### Picking out one of the crystals that contain molybdenum by its density of states near the Fermi level

Out of 9 crystals that contain molybdenum, which one has a density of states near the Fermi level of 0.36 states/eV per atom within 0.03 states/eV per atom? Candidates are calculated one at a time with BEEF-vdW in VASP to answer this. Before these calculations, all structures had been relaxed with r2SCAN. Below are the candidates together with their mean atomic mass, which is known already.

| candidate | structure | mean atomic mass (u) |
|---|---|---|
| Ta5W4Mo | P4/mmm | 173.61 |
| TiNb2Mo3 | P4/mmm | 86.92 |
| TaNb4Mo5 | P4/mmm | 103.23 |
| Ni4Mo | I4/m | 66.14 |
| TiTa4Mo5 | P4/mmm | 125.14 |
| TaMoO4 | Cmmm | 56.82 |
| CoMo2 | I4/mcm | 83.61 |
| HfNb2MoC4 | C2/m | 63.54 |
| TiMoC2 | R-3m | 41.96 |

For crystals that contain molybdenum, earlier results show that the density of states near the Fermi level is mostly higher where the mean atomic mass is higher, so the search follows that trend.

The first candidate is Ta5W4Mo, and its density of states near the Fermi level comes out at 0.72 states/eV per atom. That is too high, so the next candidate should have a mean atomic mass that is lower: TiTa4Mo5, with 125.14 u. It gives 0.91 states/eV per atom. This is a step away from the target for TiTa4Mo5, which the rule of thumb did not predict, so the mean atomic mass is not the whole story. The search continues with the remaining candidates. As the result lies above the target, the search continues with TiMoC2, where the mean atomic mass is lower at 41.96 u, and obtains 0.34 states/eV per atom. This is the crystal we were looking for, so the search stops here.